# Exercise: searching crystals that contain antimony for a wanted elastic constant C33

This example searches among 11 crystals that contain antimony. The goal is an elastic constant C33 of 61 GPa, within 4 GPa. Each run calculates one candidate with PBEsol in the unnamed plane-wave code. The table lists the volume per atom for each candidate. These values come from earlier calculations.

| candidate | structure | volume per atom (Å³) |
|---|---|---|
| AlGaSbAs | P3m1 | 25.72 |
| BaCa3Sb2O | I4mm | 27.51 |
| Ga2In5Sb7 | R3m | 32.90 |
| In4SbAsP2 | I-42m | 28.21 |
| Ga5InSb6 | P3m1 | 29.54 |
| Al4GeSb2Te | I-42m | 27.88 |
| Pt2Bi3Sb | R-3 | 24.58 |
| Ga7Sb2As2P3 | R3m | 23.13 |
| Al2SbP | R3m | 24.54 |
| Th2SbIO2 | P4mm | 21.42 |
| K5Sr2Sb3 | I4/mmm | 40.59 |

Among crystals that contain antimony, a larger volume per atom mostly goes with a lower elastic constant C33. This is known from earlier results, and it guides our choice.

First we calculate Ga5InSb6. This gives 108 GPa. The value exceeds the target. Next is Ga2In5Sb7, with a larger volume per atom, namely 32.90 Å³. The calculation gives 86 GPa. This is too high. So we pick a crystal with a larger volume per atom: K5Sr2Sb3, with 40.59 Å³. It gives 26 GPa. The results so far and the search rule place the wanted volume per atom between 32.90 Å³ and 40.59 Å³. None of the untried candidates has a volume per atom in that range. The closest result was that of Ga2In5Sb7, at 86 GPa. The search ends here after three runs.